The task: find the biaxial strain in the (0001) plane at which TiTa2Nb3N6 (P3m1) has a density of 10.33 g/cm³, within 0.03 g/cm³. We calculate with PBEsol in VASP. The answer has to come from a fixed set of settings, because runs are possible only at -1.6, -0.8, 0, +0.8 and +1.6 %.

At 0 %, our first run yields 10.21 g/cm³. The value so far is too low. Since stretching a crystal usually lowers its density, we move to −0.8 %, which gives 10.34 g/cm³. The result matches 10.33 g/cm³ within the tolerance, which ends the search.